For CdCu2SnO4 (P-3m1), the lattice parameter c depends on the pressure. We look for the setting that gives 11.4892 Å, within 0.0020 Å, using PBEsol in VASP 6.6.1. Not every setting can be computed. The runs are limited to 0, 4, 8 and 16 GPa.

We start at 16 GPa. The result is 11.5743 Å. The first setting tried was the outermost one available. The value it produced was too high. Only one direction is left open. The next run uses 8 GPa and returns 11.5119 Å.

A linear estimate from the last two runs puts the target at about 5.1 GPa. The closest setting we can use is 4 GPa, and it gives 11.4956 Å. The last step went the right way but not far enough. The next run goes further, to 0 GPa, and gives 11.4895 Å. That is close enough to 11.4892 Å, and we can stop here.